The volume per atom of GaInAsP (Pm) is to be brought to 23.40 Å³, within 0.10 Å³, by choosing the biaxial strain in the (100) plane. PBEsol calculations in VASP 6.6.1 are used. Calculations are available only at -3, -1.5, 0, +1.5 and +3 %.

The first run, at +3 %, gives 25.01 Å³. The result so far was too high. Since stretching a crystal usually gives it more volume, the next run used 0 %. It gave 23.96 Å³. A linear estimate from the last two runs puts the target near -1.6 %. The closest setting is -1.5 %, which gives 23.44 Å³. This is within the tolerance, and the search ended.